## Finding the pressure at which Al2GaInO6 (R3) reaches a set lattice parameter a

Aim: find the pressure at which the lattice parameter a of Al2GaInO6 (R3) reaches 5.0708 Å, within 0.0020 Å. Calculations with BLYP+D3 in SIESTA 5.4.2 answer this. Runs are possible only at 0, 2, 4 and 6 GPa.

At 4 GPa, the first run gives 5.0857 Å. The value so far is too high. Since pressure usually shortens the lattice parameters, the next setting is 6 GPa. It gives 5.0709 Å. The target 5.0708 Å is met within the tolerance. The search ends here.